At what biaxial strain in the (010) plane does the minimum direct gap of KZr2BiO6 (C2/m) come to 2.997 eV, within 0.009 eV? Calculations with LDA in SIESTA answer this. For the geometry, we relied on structures that had already been relaxed with PBE. The available settings are limited to -0.75, 0, +0.75 and +1.5 %.

The first calculation is done at -0.75 %. It comes out at 3.131 eV.

The value from the first run, made at one end of the range of settings, is too high. The remaining candidates all lie on one side of it. Taking 0 % next, we get 3.062 eV.

A straight line through the last two runs reaches the target at about +0.71 %. The nearest setting available is +0.75 %, which gives 3.001 eV.

This lies within the tolerance around the target of 2.997 eV, and the search stops after three runs.